The aim is to find the pressure at which BAs (zinc blende) has a density of 5.469 g/cm³, within 0.020 g/cm³. Method: PBE+D3(BJ) in GPAW 26.7.0. Runs are possible only at the following settings: 0, 3, 6 and 12 GPa.

Starting at 0 GPa gives 5.251 g/cm³. The current value is too low. It is known that pressure raises the density. This points to 6 GPa, and the run there gives 5.461 g/cm³. Close enough to the target. Search finished after two runs.